### The pressure required for a prescribed Fermi velocity in Hf2SiC (R-3m)

At which pressure does Hf2SiC (R-3m) attain a Fermi velocity of 6.06 ×10⁵ m/s within 0.02 ×10⁵ m/s? I address this question with PBE in VASP. For this question I was limited to 0, 2, 4 and 8 GPa.

At 0 GPa, the first calculation yields 5.79 ×10⁵ m/s. I began at an extreme of the setting range and obtained a value below the target. That left settings on one side only, and I continued with 2 GPa, which yielded 5.93 ×10⁵ m/s.

Drawing a straight line through the two most recent results, I place the target at about 3.9 GPa. The calculation at 4 GPa, the closest setting available, yields 6.05 ×10⁵ m/s. The run at 4 GPa gives 6.05 ×10⁵ m/s and thus meets the target. In total, I needed three runs.